Calculations with PBEsol in VASP are used to locate the share of Te replaced by Se at which MgTe (wurtzite) has a volume per atom of 31.84 Å³, within 0.40 Å³. Calculations are available only at 0, 16.7, 66.7, 83.3 and 100 %.

Beginning at 83.3 %, the calculation returns 27.23 Å³.

The value falls short of the target, but one run alone does not reveal the direction to go. A second run at 100 % gives 26.14 Å³.

A linear estimate from the last two runs places the target near 13 %. The closest setting that can be used is 16.7 %, and it yields 32.06 Å³.

With this result inside the tolerance, the search is complete.